**Which of the crystals of space group Pnma has the wanted maximum zone-centre phonon frequency without LO shift**

I searched 9 crystals of space group Pnma for a maximum zone-centre phonon frequency without LO shift of 256 cm⁻¹, allowing 20 cm⁻¹ either way, calculating one candidate at a time with SevenNet-0 in SevenNet. Each candidate's mean nearest-neighbour distance is known from earlier calculations and is given in the following table.

| candidate | mean nearest-neighbour distance (Å) |
|---|---|
| ThSe2 | 2.99 |
| NaFeAsO4 | 1.86 |
| CoSi | 2.31 |
| Sc2Se3 | 2.74 |
| LiZnF3 | 1.98 |
| LaBO3 | 1.59 |
| NaAgS | 2.60 |
| MgGeO3 | 1.95 |
| ZnSiO3 | 1.85 |

Earlier results show that, among crystals of space group Pnma, a larger mean nearest-neighbour distance mostly goes with a lower maximum zone-centre phonon frequency without LO shift. This guided which candidate I tried next. The search began with NaFeAsO4, which gave a maximum zone-centre phonon frequency without LO shift of 787 cm⁻¹. The result was above the target, so the next run was NaAgS, with its larger mean nearest-neighbour distance of 2.60 Å. It gave 253 cm⁻¹. With this result within the tolerance, the search is over after two runs, and this is the crystal I was after.